At which share of S replaced by Se does the static permittivity of ZnS (wurtzite) reach 8.38, within 0.04? Calculations with r2SCAN in the unnamed plane-wave code answer this. Runs could be performed at 0, 16.7, 50, 83.3 and 100 % and at no other settings.

The search begins at 16.7 %, which gives 8.58. With the result too high and no direction yet known, a second run is made at 83.3 %, giving 9.15. The direction was wrong. On the other side, at 0 %, the value is 8.40. The result falls within the tolerance, which concluded the search.

In the table that follows, the runs discussed above are given in chronological order.

\begin{tabular}{lr}
\hline
share replaced (\%) & static relative permittivity \\
\hline
16.7 & 8.58 \\
83.3 & 9.15 \\
0 & 8.40 \\
\hline
\end{tabular}